The search covers 8 crystals of four elements. Target: a maximum zone-centre phonon frequency without LO shift of 638.68 cm⁻¹, within 10.00 cm⁻¹. Each run is one optPBE-vdW calculation in VASP for one candidate.

We already know the mean nearest-neighbour distance of every candidate from earlier calculations. Here they are.

| candidate | mean nearest-neighbour distance (Å) |
|---|---|
| Zn2AlAgTe4 (I-42m) | 2.6896 |
| Ca2ScBiO6 (R-3) | 2.1606 |
| Sr2ScBiO6 (R-3) | 2.1979 |
| Be2Hg3Se4S (I-4m2) | 2.4834 |
| ZnAlPSe (R3m) | 2.3987 |
| NaZn2AlTe4 (I-42m) | 2.7115 |
| ZnAlSbSe (R3m) | 2.5477 |
| Ba2ScBiO6 (R-3) | 2.2638 |

In crystals of four elements, mean nearest-neighbour distance and maximum zone-centre phonon frequency without LO shift mostly move in opposite directions: a larger mean nearest-neighbour distance goes with a lower maximum zone-centre phonon frequency without LO shift. Earlier results show this, and we use it here. We calculate ZnAlSbSe first. It gives 332.17 cm⁻¹. Below the target. Next candidate: Ca2ScBiO6, with a smaller mean nearest-neighbour distance of 2.1606 Å. Result: 643.40 cm⁻¹. This is the crystal we wanted. It took two runs.